## Search over strain along [010] under uniaxial stress for a target density of Au2PbSbP (Amm2)

At which strain along [010] under uniaxial stress does the density of Au2PbSbP (Amm2) reach 9.90 g/cm³, within 0.02 g/cm³? This is determined by calculations with PBEsol in the unnamed plane-wave code. Calculations can be carried out at 0, +1.2, +2.4 and +3.6 % and at no other settings.

The first run is made at 0 %. Result: 9.93 g/cm³.

Because stretching a crystal usually lowers its density, and the value obtained so far is too high, the search was moved to +1.2 %. This run gave 9.85 g/cm³. No available setting reaches 9.90 g/cm³ within the tolerance. The target falls between the results at 0 % and +1.2 %, two neighbouring settings. Of these, 0 % is closer, with 9.93 g/cm³. A linear estimate between the two results places the target at about +0.4 %.